Among 15 crystals that contain gallium, a crystal with an elastic constant C11 of 146 GPa, within 3 GPa, is sought. The candidates are calculated individually with PET-MAD-S 1.6 in UPET 0.3.1.

Earlier calculations provide the formation energy for every candidate, as given in the following table.

```
candidate          formation energy (eV/atom)
Al3Ga2AsP4 (R3m)                      -0.6284
GaIn2SbN2 (P3m1)                      -0.1158
Ga3In2BSb6 (P3m1)                     -0.0191
LiGa2 (P6/mmm)                        -0.2959
SrAl2Ga2 (P-3m1)                      -0.2463
Al2GaAs2P (I-4m2)                     -0.5906
GaAg2BS4 (I-4)                        -0.5128
LaGaPt (P-62m)                        -1.0927
AlGaAg2Te4 (I-4)                      -0.4012
AlGa4As5 (R3m)                        -0.4795
K2Ga3Cd3 (R3m)                         0.1014
Ga4SbAsP4 (R3m)                       -0.2676
Ga4InSb4As (R3m)                      -0.2372
Ga2In2SbP3 (R3m)                      -0.2862
ZrGa3Ir4 (Im-3m)                      -0.5680
```

Earlier results for crystals that contain gallium show that those with a higher formation energy mostly have a lower elastic constant C11. This relation guides the choice of the next candidate.

The first result, for Ga2In2SbP3, is 100 GPa.

Since the value falls short of the target, the next candidate has a lower formation energy. This is Al2GaAs2P (-0.5906 eV/atom), which yields 133 GPa.

A linear estimate places the target at a formation energy of about -0.7105 eV/atom. The closest remaining choice, Al3Ga2AsP4 with -0.6284 eV/atom, returns 147 GPa.

Since the value is sufficiently close to the target of 146 GPa, this is the crystal that was being looked for. The search required three runs.